# Matching a wanted volume per atom among crystals with the spinel structure

Among 9 crystals with the spinel structure, we look for one with a volume per atom of 9.862 Å³, within 0.500 Å³. The volume per atom is calculated with MACE-MPA-0 in MACE for one candidate after another.

The following table gives the mean atomic mass of all candidates, known before the search begins.

```
candidate  mean atomic mass (u)
LiTi2Se4                  59.79
Al2HgS4                   54.68
Zr2CuSe4                  80.27
Al2CuO4                   25.93
ZnFe2S4                   43.62
Mg2SiO4                   20.10
V2AlO4                    27.55
TiCu2O4                   34.14
GeFe2O4                   35.47
```

For crystals with the spinel structure, earlier results suggest that mean atomic mass and volume per atom mostly rise together. A candidate with a higher mean atomic mass is therefore likely to have a larger volume per atom, and we choose accordingly.

First we calculate Al2HgS4 and find 19.948 Å³.

Too high, then, and so the next candidate should have a lower mean atomic mass. We take Mg2SiO4 (20.10 u) and find 9.764 Å³.

This is the crystal we were looking for, and the search ends here after two runs.